Calculations with PBE+rVV10L in VASP 6.6.1 are used to find the biaxial strain in the (0001) plane at which the mean nearest-neighbour distance of GaGe2SbTe5 (P3m1) comes to 2.918 Å, within 0.002 Å. Calculations can be run only at the settings -2, -1, 0, +1 and +2 %, so the answer has to be taken from among these values.

The search starts at -2 %, with a result of 2.907 Å. Here the value is too low, and stretching a crystal usually moves its atoms apart. This points to 0 % as the next setting, which yields 2.928 Å. A linear estimate from the last two results places the target near -1.0 %, so the next run is at -1 %, the closest setting. It gives 2.918 Å. The target, 2.918 Å, is reached within the tolerance, so the search ends.